This search looks among 11 films that contain tin for one whose work function is 4.390 eV within 0.020 eV, calculating candidates one by one with PBE in VASP. Values of the mean nearest-neighbour distance from earlier calculations are available for all candidates and appear in the table that follows.

```
candidate          crystal structure                    film  mean nearest-neighbour distance (Å)
Cu6AuSn(0001)                      –  9 Å, Au at the surface                                 2.62
Ag3Sn(001)                      Pmmn                   5.3 Å                                 2.91
Ni3Sn(100)                      Pmmn                   6.4 Å                                 2.57
SnTe(110)                  rock salt                  11.3 Å                                 3.09
AuSn(10-10)                NiAs type                  11.5 Å                                 2.84
HfCdAu2Sn2(11-20)                R3m                   6.9 Å                                 2.81
Ni2AuSn(110)                 Heusler                   4.4 Å                                 2.62
CuAuSn2(10-10)                 P-3m1                  14.9 Å                                 2.69
SnS2(110)                       Pa-3                   9.0 Å                                 2.42
ZnPtSn2(11-20)                 P-3m1                   8.8 Å                                 2.68
Ca2ZnSn(010)                    Amm2                   4.4 Å                                 2.86
```

Previous results for films that contain tin suggest that their work function mostly falls as the mean nearest-neighbour distance rises, being smaller where the mean nearest-neighbour distance is larger. This relation guided which candidates were tried. Starting with AuSn(10-10), the calculated work function is 4.237 eV. The result is below the target, so HfCdAu2Sn2(11-20), with a smaller mean nearest-neighbour distance of 2.81 Å, is calculated next and gives 4.360 eV. To raise the result, we choose a crystal with a smaller mean nearest-neighbour distance, CuAuSn2(10-10) at 2.69 Å, which gives 4.209 eV. With CuAuSn2(10-10), the result moves away from the target despite the rule of thumb, so the mean nearest-neighbour distance is not the only factor. The search goes on. To raise the result, we choose a crystal with a smaller mean nearest-neighbour distance, Ni2AuSn(110) at 2.62 Å, which gives 4.576 eV. From the last two results, a linear estimate suggests a mean nearest-neighbour distance of about 2.66 Å. Among the remaining crystals, ZnPtSn2(11-20) (2.68 Å) lies nearest and gives 4.393 eV. Its value matches the target of 4.390 eV within the tolerance, so this crystal is the one the search was looking for.